**HfTi2SiO8 (C2/m): adjusting biaxial strain in the (001) plane to reach a required volume per atom**

At which biaxial strain in the (001) plane does the volume per atom of HfTi2SiO8 (C2/m) reach 10.47 Å³, within 0.02 Å³? This is answered by calculations with PBE in VASP 6.6.1. For this question, the available settings are -2, -1, 0, +1 and +2 % only.

The search starts at -1 %. The result there is 10.34 Å³.
Result so far: too low. Physical basis for the next step: stretching a crystal usually gives it more volume. Next setting: 0 %, giving 10.44 Å³.
The change was in the right direction but too small. Going on to +1 % gives 10.53 Å³.
Neither 0 % nor +1 % gives a result within the tolerance, although these neighbouring settings bracket the target of 10.47 Å³. Of the two, 0 % is closer, with 10.44 Å³. Interpolating linearly between them gives about +0.3 % for the target.